### Which of the films that contain aluminium has the wanted electron affinity?

The aim here is to find, among 9 films that contain aluminium, one with an electron affinity of 3.867 eV to within 0.020 eV. Each candidate is calculated in turn using PBE+D3(BJ) in GPAW 26.7.0. All calculations start from structures that had already been relaxed with LDA. Each candidate's band gap has been calculated before, and the values are gathered here.

```
candidate,crystal structure,film,band gap (eV)
Al4SbAs3(10-10),–,"14 Å, Sb at the surface",0.655
AlN(10-10),wurtzite,16.1 Å,2.812
Al4As3N(10-10),–,"14 Å, N at the surface",1.046
Al2InAs3(100),I-4m2,8.2 Å,1.019
AlIn2As2P(010),Cm,6.2 Å,0.465
Al4As3P(10-10),–,"14 Å, P at the surface",1.570
AlInAsP(11-20),R3m,8.1 Å,1.296
AlAs(10-10),–,"14 Å, As at the surface",1.458
GaAlP2(11-20),P3m1,9.6 Å,1.742
```

The choice is guided by earlier results for films that contain aluminium: those whose band gap is larger mostly have an electron affinity that is smaller. Starting with AlInAsP(11-20), the calculation gives 4.048 eV. With the result above the target, we try Al4As3P(10-10), whose band gap of 1.570 eV is larger. Its result is 3.880 eV. This crystal fits the target of 3.867 eV, which ends the search.